Our aim is a crystal with an ionisation energy of 5.08 eV, within 0.03 eV, among 15 films that contain gallium. We calculate candidates one after the other with PBEsol in VASP.

Earlier calculations give the mean nearest-neighbour distance for each candidate, as the table lists.

\begin{tabular}{lrrr}
\hline
candidate & crystal structure & film & mean nearest-neighbour distance (Å) \\
\hline
AlGa2InSb4(11-20) & P3m1 & 6.6 Å & 2.667 \\
Ga3InSbAs3(010) & Cm & 4.2 Å & 2.459 \\
GaAlSb2(11-20) & R3m & 4.3 Å & 2.613 \\
GaCuSe2(110) & I-42d & 3.9 Å & 2.339 \\
GaInSb2(11-20) & R3m & 6.7 Å & 2.695 \\
AlGa4As4P(100) & I-4m2 & 6.0 Å & 2.416 \\
GaInN2(010) & Pmc2\_1 & 17.5 Å & 1.986 \\
GaInP2(11-20) & R3m & 7.9 Å & 2.316 \\
AlGa2Sb2P(11-20) & P3m1 & 6.3 Å & 2.504 \\
AlGaAsN(11-20) & P3m1 & 5.4 Å & 2.003 \\
Ga2InP3(100) & I-4m2 & 7.9 Å & 2.371 \\
Ga3In2As4P(11-20) & R3m & 8.2 Å & 2.446 \\
Ga2In3As2P3(11-20) & R3m & 6.1 Å & 2.444 \\
Al2GaSb3(11-20) & – & 9 Å, Sb at the surface & 2.652 \\
GaAl3N4(11-20) & P3m1 & 6.3 Å & 1.833 \\
\hline
\end{tabular}

Earlier results for films that contain gallium show that those with a larger mean nearest-neighbour distance mostly have a lower ionisation energy, and this guides the choice.

Our first calculation, for AlGa2InSb4(11-20), yields an ionisation energy of 4.96 eV. We are below the target and move to a smaller mean nearest-neighbour distance: GaAlSb2(11-20), at 2.613 Å, yields 4.99 eV. A linear estimate from the last two results suggests a mean nearest-neighbour distance of roughly 2.451 Å. The closest remaining candidate is Ga3In2As4P(11-20), with 2.446 Å, whose calculation yielded 5.03 eV. The linear estimate through the last two points is a mean nearest-neighbour distance of 2.237 Å. The nearest candidate still open is GaInP2(11-20), with 2.316 Å. The result is 5.06 eV. The result identifies this crystal as the one sought, which completes the search.